Calculations with r2SCAN+D3(BJ), performed in the unnamed plane-wave code, are used to determine the strain along [1-100] under uniaxial stress at which MoTeS (R3m) attains a minimum direct gap of 1.46 eV, to within 0.01 eV. The set of settings at which calculations were possible is limited to -1, 0, +1 and +2 %.

The starting point is 0 %, for which the calculation returns 1.51 eV. The result exceeds the target, but one run alone does not show which way to move. A second run at +2 % gives 1.42 eV.

A straight line through the last two results reaches the target at about +1.1 %. The nearest available setting is +1 %, which gives 1.46 eV. Since this agrees with the target of 1.46 eV to within the tolerance, the search concludes after three runs.